Target: an effective hole mass of 1.746 mₑ for MgCu2F12 (P-4m2), within 0.010 mₑ. Calculations with r2SCAN+D3(BJ) in VASP search over pressure. The search is limited to runs at 0, 0.5, 1 and 2 GPa.

The search starts at 0 GPa and gets 1.948 mₑ.

The first run used the extreme setting and gave a value that is too high, so only settings on one side remain. The next is 1 GPa, which gives 1.843 mₑ.

On a straight line through the last two points, the target lies at about 1.92 GPa. A run at the nearest setting, 2 GPa, gives 1.744 mₑ.

This is within tolerance of the target, 1.746 mₑ, and the search ends after three runs.